### Selecting a crystal by formation energy from crystals of space group P3m1

The goal is a formation energy of -0.448 eV/atom, with a tolerance of 0.070 eV/atom. We go through 12 crystals of space group P3m1 one at a time and calculate the formation energy with rev-vdW-DF2 in Quantum ESPRESSO 7.5.

From earlier calculations, the volume per atom of every candidate is already known:

| candidate | volume per atom (Å³) |
|---|---|
| Ta4Ge3Sn4C5 | 18.4 |
| InAuAsCl | 29.8 |
| PtSiSnC | 16.4 |
| W3MoTeSe7 | 21.2 |
| Ga2TeSe | 27.8 |
| CdPb2I6 | 39.9 |
| ZrSeS | 23.9 |
| PtTeSe | 22.7 |
| CdPb2Cl6 | 28.8 |
| Hf3Ge2Pb3C4 | 20.1 |
| CdPb2Br6 | 33.1 |
| SnC | 16.7 |

The search draws on earlier results for crystals of space group P3m1, which show that a larger volume per atom mostly comes with a lower formation energy.

1. We start with CdPb2Br6, which gives -1.098 eV/atom.
2. Since the value is too low, the next choice is CdPb2Cl6, with a smaller volume per atom of 28.8 Å³. The calculation returns -1.238 eV/atom.
3. For CdPb2Cl6, the rule of thumb fails: the result moves away from the target. The volume per atom is therefore only a rough guide, and we keep searching. To bring the result up toward the target, we choose a smaller volume per atom: W3MoTeSe7 with 21.2 Å³, giving -0.504 eV/atom.

The search therefore ends with this crystal as the one sought.